This search concerns Pd (fcc): which share of Pd replaced by Au brings its volume per atom to 15.784 Å³, within 0.100 Å³? Each run is a calculation with EAM in LAMMPS. Runs may be made at 0, 25, 50, 75 and 100 %. No other settings are possible.

The first run, at 0 %, gives 14.720 Å³. The first value, obtained at the extreme setting, falls short of the target. Only one side is left open, and the next run, with 50 %, gives 15.829 Å³. This value meets the tolerance, and no further runs are needed.